The question is which biaxial strain in the (0001) plane brings the density of Ga5InSbAs5 (P3m1) to 5.24 g/cm³, within 0.01 g/cm³. Calculations with PBEsol in VASP 6.6.1 answer it. The available settings are limited to -1, 0, +1 and +2 %.

At 0 % the result is 5.41 g/cm³. The value is too high. Since stretching a crystal usually lowers its density, the next setting is +2 %, which gives 5.25 g/cm³. This meets the target of 5.24 g/cm³ within tolerance, so no further runs are needed.